Our task is to find a crystal. It should have a minimum direct gap of 2.19 eV, within 0.05 eV. The candidates are 8 crystals that contain platinum, and we calculate them one by one with PBE in VASP. The structures used here were not relaxed with the same method. They were relaxed beforehand with PBEsol.

Here are the candidates with their mean atomic mass. These values are known in advance.

| candidate | mean atomic mass (u) |
|---|---|
| PtP2 (Pa-3) | 85.7 |
| ZnPtF6 (R-3) | 46.8 |
| Hf2NiPtGe2 (R3m) | 126.0 |
| PdPtSe2S2 (P2_1/c) | 87.3 |
| PtSn3SeS7 (R3m) | 71.2 |
| YPtSb (half-Heusler) | 135.2 |
| Ta2Pt3Se8 (Pbam) | 121.5 |
| ZrPtGe (half-Heusler) | 119.6 |

Earlier results for crystals that contain platinum show a trend. Those with a higher mean atomic mass mostly have a smaller minimum direct gap. We use this to guide our choice. Let us begin with PtP2. Its minimum direct gap is 1.60 eV. The value lies below the target. The next candidate should have a lower mean atomic mass. ZnPtF6 has 46.8 u, and it gives 2.17 eV. So this crystal matches the target of 2.19 eV. We can stop the search now.